At which share of Ga replaced by Al does the density of Ga2Au (antifluorite) come to 8.660 g/cm³, give or take 0.100 g/cm³? We answer this with PBE runs in the unnamed plane-wave code. The available settings are limited to 0, 25, 62.5, 87.5 and 100 %, and the answer must be sought among these.

First run at 62.5 %: 8.331 g/cm³. Below target. A second run at 0 % should show the direction. It gives 9.336 g/cm³. Drawing a straight line through the last two points puts the target near 42 %. So next is 25 %: 8.905 g/cm³. So the available settings skip over the target: 25 % and 62.5 % are adjacent, their results straddle 8.660 g/cm³, and both are outside the tolerance. Closest is 25 % at 8.905 g/cm³. Linear interpolation between them suggests about 41 %.